**Setting the minimum direct gap of SiGe (zinc blende) through the biaxial strain in the (001) plane**

You want to know what biaxial strain in the (001) plane brings the minimum direct gap of SiGe (zinc blende) to 2.18 eV, give or take 0.01 eV. I find out with r2SCAN in VASP. I can run the calculations at -2.25, -1.5, -0.75 and 0 % and at no other settings.

Starting at −0.75 %, I get a value of 2.21 eV. The value is too high. With only one run I cannot tell the direction, so I try 0 % next and get 2.14 eV. Although 2.18 eV falls between the results for the neighbouring settings −0.75 % and 0 %, neither of them comes within the tolerance, so the search ends without a match. Of the two, −0.75 % comes closest with 2.21 eV, and interpolating linearly between them puts the target near −0.43 %.